I looked for the biaxial strain in the (100) plane at which ScTaPb2O6 (Amm2) has a band gap of 2.779 eV, allowing 0.005 eV either way, and used PBE in VASP for every run. The settings are limited to 0, +1.5, +3 and +4.5 %, so any run has to use one of them.

I started at 0 %, which gave 2.874 eV. Starting from the extreme setting gave a result above the target, so there was only one direction left to go. I moved to +3 %, and the result was 2.832 eV. The last step went the right way but not far enough, so I went on to +4.5 %. It gave 2.782 eV. This run meets the target. The answer is +4.5 %, with 2.782 eV, found in three runs.